Goal of this workflow: a density of 7.133 g/cm³ (within 0.005 g/cm³) for La3In4Ge (I4/mcm), reached by adjusting the biaxial strain in the (110) plane. Each run is a PBEsol calculation in VASP 6.6.1. You can choose from -0.75, 0, +0.75 and +1.5 %. Other settings cannot be run.

The first run, at 0 %, gives 7.201 g/cm³. The current result is too high. It is known that stretching a crystal usually lowers its density, so the search continues with +1.5 %. This gives 7.130 g/cm³.

That is close enough to 7.133 g/cm³, and the search ends after two runs. For exactly 7.133 g/cm³, interpolation between the runs gives a setting of roughly +1.437 %.